Out of 11 crystals of space group P2/m, which one comes to a degree of spin polarisation near the Fermi level of 34 %, within 3 %? We check the candidates one after another with PBEsol in GPAW. The atomic positions and cell shapes come from an earlier relaxation with PBE.

The mean atomic mass of every candidate is already known:

| candidate | mean atomic mass (u) |
|---|---|
| MnFeCo2 | 57.2 |
| Mn3FeSb4 | 88.5 |
| CrAgWS4 | 67.4 |
| Fe2Co2NiPd3 | 75.9 |
| FeMo3N4 | 50.0 |
| CrCuWS4 | 61.1 |
| Mn5Pd3Pt2 | 98.4 |
| CoNiCu2 | 61.2 |
| IrMoTe2Se2 | 116.9 |
| MnMo3N4 | 49.9 |
| Fe2CoCu | 58.5 |

Among crystals of space group P2/m, a higher mean atomic mass has mostly gone together with a higher degree of spin polarisation near the Fermi level in earlier results. That helps decide which candidate to try.

The first candidate is MnMo3N4, with a degree of spin polarisation near the Fermi level of 1 %. That falls short of the target, which points to a higher mean atomic mass. The choice is Mn3FeSb4, with a mean atomic mass of 88.5 u, and it comes out at 32 %. This is the crystal we were looking for.